### Tuning the uniaxial stress of In5As2P3 (Cm) through the strain along [010] under uniaxial stress

At which strain along [010] under uniaxial stress does the uniaxial stress of In5As2P3 (Cm) come to 1.968 GPa, within 0.200 GPa? Calculations with PBEsol in VASP 6.6.1 answer this. No values are stored for settings other than -2.4, -1.2, +1.2 and +2.4 %.

At −1.2 %, the starting run gives −0.962 GPa.

It is known that more stretching needs more tensile stress. With the current value too low, the next setting is +1.2 %, and it gives 0.990 GPa.

Drawing a straight line through the last two results puts the target near +2.4 %. The closest setting on offer, +2.4 %, gives 1.889 GPa.

That result is close enough to 1.968 GPa, and the search stops after three runs.